At which biaxial strain in the (11-20) plane does the density of Si (P6_3/mmc) reach 2.373 g/cm³, to within 0.006 g/cm³? Calculations with PBEsol in Quantum ESPRESSO are used to find out. Runs are possible at -3.6, -2.4, -1.2 and 0 % and at no other settings.

A first calculation at 0 % yields 2.330 g/cm³.

As things stand the result is too low. We know that stretching a crystal usually lowers its density, and this points towards -1.2 %. That setting gives 2.372 g/cm³.

Since this is close enough to 2.373 g/cm³, the search ends at this point.